This search looked for the share of Ti replaced by Hf that brought the transverse speed of sound of Ti3VO8 (C2/m) to 4.6 km/s, within 0.1 km/s, using SevenNet-l3i5 calculations in SevenNet. The settings open to the runs were limited to 0, 33.3, 66.7 and 100 %.

The first calculation was done at 33.3 % and gave 4.0 km/s.

The result lay below the target, and a second point was needed to find the direction. At 100 % the value was 3.2 km/s.

Reversing direction, the next run was made at 0 %, giving 4.6 km/s.

That value was close enough to 4.6 km/s, and the search stopped there, having taken three runs.